### Finding the biaxial strain in the (001) plane at which Zr2Ni (I4/mcm) reaches a target in-plane stress

At what biaxial strain in the (001) plane does Zr2Ni (I4/mcm) reach an in-plane stress of 2.33 GPa, within 0.50 GPa? Calculations with LDA in VASP can answer that, as follows. Runs can be set up at -2.4, -1.2, +1.2 and +2.4 %, but not at any setting other than these.

The first calculation is at -2.4 % and yields -5.35 GPa. Here it helps to recall that more stretching needs more tensile stress. The value is currently too low, so the next run uses -1.2 % and gives -2.73 GPa. A straight line through the last two runs reaches the target at about +1.1 %. The nearest available setting is +1.2 %, which gives 2.41 GPa. This result is close enough to 2.33 GPa, and the search ends after three runs.

Here are all the runs described above, in the order they were made:

| strain (%) | in-plane stress (GPa) |
|---|---|
| -2.4 | -5.35 |
| -1.2 | -2.73 |
| 1.2 | 2.41 |